The task: find one of 9 antimony-doped crystals that contain oxygen whose substitution energy is 1.546 eV, within 0.070 eV. We calculate candidates one by one with SevenNet-l3i5+D3(BJ) in SevenNet.

We already know the distance to the site's neighbours of every candidate from earlier calculations. Here they are.

| candidate | crystal structure | defect | mean distance to neighbours (Å) |
|---|---|---|---|
| Be4TeO7 | F-43m | Sb-doped, cell of 48 atoms | 2.0341 |
| GeSn3O8 | Immm | Sb-doped, cell of 24 atoms | 2.0662 |
| MgCdSn2O6 | R3 | Sb-doped, cell of 40 atoms | 2.0360 |
| Sr2HfSnO6 | I4/m | Sb-doped, cell of 40 atoms | 2.0304 |
| TaBiO4 | P-1 | Sb-doped, cell of 24 atoms | 2.4368 |
| Ba2ZrSnO6 | P4/mmm | Sb-doped, cell of 40 atoms | 2.0349 |
| ZrHfGe2O8 | I-4m2 | Sb-doped, cell of 36 atoms | 1.9103 |
| Zn4GeSnO8 | F-43m | Sb-doped, cell of 28 atoms | 2.2615 |
| Si2GeSnO8 | Cmmm | Sb-doped, cell of 48 atoms | 1.9854 |

The choice follows a trend from earlier results for antimony-doped crystals that contain oxygen: a larger distance to the site's neighbours mostly comes with a lower substitution energy.

1. Sb-doped MgCdSn2O6 goes first. It gives 1.165 eV.
2. The value falls short. We choose Sb-doped Si2GeSnO8, whose distance to the site's neighbours of 1.9854 Å is smaller. The calculation yields 1.728 eV.
3. Fit a straight line to the last two results. The target sits at a distance to the site's neighbours of about 2.0018 Å. Sb-doped Sr2HfSnO6, with 2.0304 Å, is the best match left and yields 1.505 eV.

So this crystal is the one we want. The search ends.